Looking among 10 crystals that contain chlorine for an effective electron mass of 0.235 mₑ within 0.009 mₑ. Effective electron mass is calculated for one candidate at a time, with optB88-vdW in SIESTA 5.4.2. Band gap for each candidate, from earlier calculations:

```
candidate,band gap (eV)
Sb2Te2ICl (P3m1),0.6
PbICl (Pnma),2.6
K2BrCl (C2/m),4.6
CaMgCd2Cl8 (P2/m),3.7
Bi2Te2ICl (P3m1),1.0
CaClF (P4/nmm),5.9
ZnCd2Cl6 (C2/m),3.6
KCdCl3 (cubic perovskite),1.8
KPbCl3 (cubic perovskite),2.2
Na4Br3Cl (Pm-3m),4.5
```

Among crystals that contain chlorine, a larger band gap has mostly gone with a larger effective electron mass in earlier results. The choice follows this.

1. Run 1 is Sb2Te2ICl, with effective electron mass at 0.209 mₑ.
2. The value lies below the target, and a candidate with a larger band gap is taken: KCdCl3 (1.8 eV), which gives 0.231 mₑ.

0.231 mₑ for KCdCl3 meets the target of 0.235 mₑ, after two runs.